We look for the thickness of a film with (110) faces that brings the minimum direct gap of AlAs (zinc blende) to 2.121 eV, to within 0.030 eV, with PBEsol+D3(BJ) calculations run in Quantum ESPRESSO. All crystal structures had been relaxed with r2SCAN before these calculations. Only 4, 8, 12.1 and 16.1 Å are available as settings for the runs.

A first calculation at 8 Å yields 1.619 eV. The result is below the target, and the direction to move is not yet known. A run at 12.1 Å gives 1.525 eV. Wrong direction. The run at 4 Å, on the opposite side, gives 2.133 eV. The result is close enough to 2.121 eV, and the search ends here.